Calculations with PBEsol in the unnamed plane-wave code are used to find the share of Bi replaced by Sb at which MgBi2O6 (P4_2/mnm) has a lattice parameter a of 4.6749 Å, to within 0.0090 Å. Calculations are available for 0, 25, 50, 75 and 100 % only.

The search is started at 25 %, which gives 4.8071 Å. As the result is too high and its dependence on the setting is not yet known, 50 % is tried as a second point. It yields 4.7665 Å.

The direction was correct, though the target was not yet reached. At 75 %, further along, 4.7204 Å is obtained. From the last two runs, a straight line suggests about 100 %. The closest setting available is 100 %, which yields 4.6794 Å. With this, the tolerance is satisfied. In total, four runs were made.